I search for the shear strain between [11-20] and [1-100] that gives LaScAl2O6 (P-3m1) a minimum direct gap of 5.192 eV, within 0.007 eV. The runs use HSE06 in VASP 6.6.1. Before these calculations, r2SCAN serves to relax the crystal structures. I can run the calculations at 0, +1.12, +2.25 and +3.38 % and at no other settings.

Starting at +3.38 %, I get a value of 5.101 eV. A value below the target came from the very first run, which used an extreme setting. Only the settings on the opposite side are left, and +2.25 % is tried next, giving 5.149 eV. The linear estimate from the last two runs puts the target at about +1.2 %. At +1.12 %, the closest setting I can use, the value is 5.196 eV. That is within the tolerance, and the search stops here.